For ZrHfSi2O8 (I-4m2), the density should be 6.25 g/cm³, within 0.02 g/cm³. Which pressure gives this? PBEsol calculations in VASP 6.6.1 are used to find out. Runs are possible only at 0, 5, 10, 15 and 20 GPa.

The first run is at 0 GPa. It gives 5.81 g/cm³. So far the value is too low. Since pressure raises the density, we move to 5 GPa. The result is 5.94 g/cm³.

A straight line through the last two runs reaches the target at about 16.9 GPa. The nearest available setting is 15 GPa. It gives 6.16 g/cm³. The last two runs give a straight line. It reaches the target at about 19.1 GPa. We run at 20 GPa, the nearest setting, and get 6.26 g/cm³. This is within the tolerance. The search ends.